### Li2BiSbS4 (Pmma): pressure required for a given mean nearest-neighbour distance

The aim was to find the pressure at which the mean nearest-neighbour distance of Li2BiSbS4 (Pmma) reached 2.650 Å, within 0.001 Å. This was determined by calculations with LDA in SIESTA. Calculations could be carried out only at 0, 0.5, 1 and 1.5 GPa.

At 0 GPa, the starting point, the result was 2.660 Å.

The value so far was too high. Since pressure usually brings the atoms closer together, the next run used 1 GPa, which gave 2.650 Å. The target of 2.650 Å was thereby met within the tolerance, and the search ended after two runs.